We look for the uniaxial strain along z at which BeSe (zinc blende) has a pressure of 0.81 GPa, within 0.20 GPa, and run LDA calculations in the unnamed code to find it. Only -3, -2.5, -2, -1.5, -1, -0.5, +0.5, +1, +1.5, +2, +2.5 and +3 % are available as settings for the runs.

We start at -0.5 % and get 0.42 GPa. The current value is too low. Physics tells us that stretching a crystal lowers the pressure in it. On that basis we pick -1.5 % next and get 1.30 GPa. From the last two runs, a linear estimate gives about -0.94 %. The nearest setting we can use is -1 %, and it gives 0.85 GPa. This lies within the tolerance, so the search stops here after three runs.